The question here is which share of Hf replaced by Zr brings the lattice parameter a of Hf2Si3Ge (C2) to 5.055 Å within 0.003 Å. It is answered with PBEsol calculations in VASP 6.6.1. At settings other than 0, 25, 50, 75 and 100 %, no runs could be done.

We start at 100 %, which gives 5.097 Å. With the first run at the limit of the range and its value too high, only the settings on the far side were left to try. 50 % came next and gave 5.069 Å. The last two runs give a linear estimate of about 25 %. The nearest setting to this is 25 %, where the result is 5.055 Å. This meets the target within the tolerance, which ended the search.